The target is a volume per atom of 22.64 Å³ for GeS (R3m), within 0.10 Å³. The setting to vary is share of S replaced by Se. Each run uses rVV10 in VASP 6.6.1. The settings at which a calculation may be performed are restricted to 0, 25, 50, 75 and 100 %.

A first calculation at 75 % gives 24.07 Å³. The value is above the target. The direction is not yet known. A second run at 50 % gives 23.40 Å³. The last two runs give a straight line. That line hits the target at roughly 22 %. So the next run is at 25 %. It yields 22.68 Å³. The target is 22.64 Å³, and this is within the tolerance. We stop here.